For MgSiAs2 (I-42d), we searched for the pressure yielding a lattice parameter c of 10.5190 Å within 0.0090 Å, with each run calculated at the PET-MAD-S 1.6 level in UPET. Runs can be carried out only at 0, 0.5, 1 and 2 GPa, with no intermediate settings.

A first calculation at 1 GPa gives a value of 10.6091 Å. It is known that pressure usually shortens the lattice parameters. As the value reached so far is too high, the search moves to the side this points to, where 2 GPa gives 10.5233 Å. Since this is within the tolerance, the search is complete after two runs.